### The substitution energy of selenium-doped crystals: locating a target value

We have 9 selenium-doped crystals. We look for one with a substitution energy of 4.12 eV, within 0.20 eV. Each candidate is calculated separately with HSE06, using the unnamed code.

We already know the change in volume per atom of every candidate from earlier calculations. The values are as follows.

\begin{tabular}{lrrr}
\hline
candidate & crystal structure & defect & change in volume (\%) \\
\hline
Ga4SnSb2Te & I-42m & Se-doped, cell of 32 atoms & -1.264 \\
Ti2N & I4\_1/amd & Se-doped, cell of 30 atoms & 5.090 \\
Zn2BiSbO6 & R-3 & Se-doped, cell of 30 atoms & 8.429 \\
MgCd5S6 & P3m1 & Se-doped, cell of 36 atoms & 0.724 \\
ZrTe & WC type & Se-doped, cell of 36 atoms & -0.882 \\
Ca2SiO4 & I4/mmm & Se-doped, cell of 35 atoms & 8.677 \\
Y2Si2O7 & P2\_1/m & Se-doped, cell of 44 atoms & 2.969 \\
CuCSN & R3m & Se-doped, cell of 32 atoms & 1.704 \\
Ti2InN & P6\_3/mmc & Se-doped, cell of 32 atoms & 4.914 \\
\hline
\end{tabular}

For selenium-doped crystals, earlier results link the two properties: a larger change in volume per atom mostly comes with a higher substitution energy. This tells us which candidate to try. The first candidate is Se-doped CuCSN. Its substitution energy comes out as 0.41 eV. This is too low. So we pick a crystal with a larger change in volume per atom: Se-doped Zn2BiSbO6, with 8.429 %. It gives 2.33 eV. We are too low. A crystal with a larger change in volume per atom should help. Se-doped Ca2SiO4 has 8.677 % and gives 7.66 eV. The results so far and the search rule place the wanted change in volume per atom between 8.429 % and 8.677 %. None of the untried candidates has a change in volume per atom in that range. The closest result was that of Se-doped Zn2BiSbO6, at 2.33 eV. The search ends here after three runs.